Here is how I found the strain along [11-20] under uniaxial stress at which Al2GaInO6 (R3) has a transverse strain of 0.208 %, to within 0.050 %. All runs were done with PBEsol in VASP 6.6.1. Bear in mind that the calculations can be set up at -1.6, -0.8, +0.8 and +1.6 % and at no other settings.

The first run, at +0.8 %, gave -0.227 %. Since the value was too low and a crystal that is stretched in one direction usually shrinks across it, the sensible next step was -0.8 %. It gave 0.237 %. This run, at -0.8 %, gave 0.237 %, which is close enough to 0.208 %, and so two runs were enough.